Tuning the band gap of Tl2SnCl6 (Fm-3m) by biaxial strain in the (001) plane

The question is at which biaxial strain in the (001) plane the band gap of Tl2SnCl6 (Fm-3m) reaches 4.40 eV, within 0.01 eV. Calculations with PBEsol0 in VASP answer it. The structures used here come from an earlier relaxation with r2SCAN. Runs are available only at the following settings: -3.6, -2.4, -1.2 and 0 %.

The search starts at -1.2 %. The value there is 4.31 eV. The value is too low. One run gives no direction. The second run, at -3.6 %, yields 4.13 eV. A linear estimate from the last two runs puts the target near 0.0 %. The run is made at 0 %, the closest setting. The result is 4.40 eV. The tolerance is met. The search is complete after three runs.

The runs are summarized below. The rows follow the sequence of calculations.

```
strain (%),band gap (eV)
-1.2,4.31
-3.6,4.13
0,4.40
```